The aim is to find the biaxial strain in the (001) plane at which CuCrO2 (C2/m) has an in-plane stress of 1.80 GPa, to within 0.20 GPa. Runs are made with PBEsol in VASP. Only the following settings can be run: -1, -0.5, +0.5 and +1 %.

A first calculation at +0.5 % gives 0.96 GPa.

Current value: too low. Because more stretching needs more tensile stress, the search moves toward +1 %. Result: 1.88 GPa. With this, the target 1.80 GPa is met within the tolerance. The search is complete.